Question: which of 11 films that contain tellurium reaches a surface energy of 0.38 J/m², within 0.03 J/m²? I compute candidates one by one using SevenNet-0+D3(BJ) in SevenNet.

Earlier calculations give the mean nearest-neighbour distance of each candidate:

| candidate | crystal structure | film | mean nearest-neighbour distance (Å) |
|---|---|---|---|
| Zn6Te5Se(100) | C2 | 6.4 Å | 2.5363 |
| CsLiTeO4(100) | I-4 | 12.1 Å | 2.0059 |
| LaTeF(100) | P4/nmm | 10.6 Å | 2.6926 |
| ReTeS(001) | F-43m | 10.2 Å | 2.4603 |
| ZnCdTeSe(11-20) | R3m | 6.6 Å | 2.5232 |
| ZnHg2Te2Se(100) | I-4m2 | 9.0 Å | 2.6191 |
| GaCuTe2(110) | I-42d | 4.2 Å | 2.5435 |
| CdTe(10-10) | wurtzite | 12.1 Å | 2.7883 |
| MgHgTe2(11-20) | R3m | 9.2 Å | 2.7550 |
| FeTeSe(100) | Pmn2_1 | 5.6 Å | 2.2838 |
| RhAsTe(001) | P2_13 | 15.4 Å | 2.4966 |

I rely on a trend from earlier results for films that contain tellurium: those whose mean nearest-neighbour distance is larger mostly have a surface energy that is lower.

The first candidate is CdTe(10-10), and its surface energy comes out as 0.31 J/m². The result is below the target. Next is MgHgTe2(11-20), whose mean nearest-neighbour distance is smaller at 2.7550 Å. It gives 0.36 J/m². This crystal fits the requirement. Search complete.